This entry determines the biaxial strain in the (0001) plane at which the elastic constant C13 of SiC (wurtzite) reaches 40 GPa, within 1 GPa, using PBEsol calculations in Quantum ESPRESSO. Calculations are available only at the following settings: 0, +1, +2 and +3 %.

The search begins at 0 %, with a result of 57 GPa. Too high a value at the very first setting, which lies at one end of the range, leaves settings on one side only. Of these, +1 % is tried next and gives 50 GPa. Drawing a straight line through the two latest results puts the target near +2.4 %. At +2 %, the nearest setting, the result is 44 GPa. The last two runs, joined by a straight line, point to roughly +2.7 %. +3 % is the closest setting available and yields 38 GPa. Between +2 % and +3 %, which are neighbours among the available settings, the result passes through 40 GPa, yet neither run lands within the tolerance. The search ends with +3 % as the closest, at 38 GPa. Interpolating linearly gives about +2.7 %.

For reference, the runs appear here in the order in which they were made.

| strain (%) | C13 (GPa) |
|---|---|
| 0 | 57 |
| 1 | 50 |
| 2 | 44 |
| 3 | 38 |